Setting the mean nearest-neighbour distance of MgZn4O5 (Cm) by share of Zn replaced by Cd

This memo tracks a search on MgZn4O5 (Cm). The share of Zn replaced by Cd is varied until the mean nearest-neighbour distance is 1.962 Å within 0.007 Å. All runs use PBEsol in the unnamed plane-wave code. The calculations cover 0, 25, 50, 75 and 100 %. No other settings are available.

The first run is at 25 %. It gives 1.987 Å. Too high. The direction is not yet known. A probe at 0 % gives 1.966 Å. That meets the target of 1.962 Å within the tolerance. No further runs are needed.